The minimum optical phonon frequency of BiSbTe2Se (R3m) was calculated with CP2K 2026.2 at the PBE+D3 level for several values of the pressure, until a value of 58 cm⁻¹ was reached within 1 cm⁻¹. Only the settings 0, 1.5, 3 and 6 GPa could be sampled in the calculations.

At 3 GPa, a value of 52 cm⁻¹ was obtained. A second run at 1.5 GPa was made to determine the direction, since the first value was too low. It yielded 48 cm⁻¹. A straight line through the last two runs reaches the target at about 5.2 GPa. The nearest available setting, 6 GPa, gave 58 cm⁻¹. This is within the tolerance, and the search was therefore ended.